We look for the share of Cd replaced by Be that brings the band gap of CdTe (zinc blende) to 1.85 eV, within 0.10 eV, using LDA calculations in GPAW 26.7.0. Relaxation of the structures was done first, with PBEsol. Only the settings 0, 25, 75 and 100 % are available for runs.

The search starts at 100 %, which gives 3.01 eV. Since the first run sat at one end of the range and came out too high, only the settings on the opposite side are left. 75 % is next and gives 1.88 eV. The target 1.85 eV is met within the tolerance, and the search ends.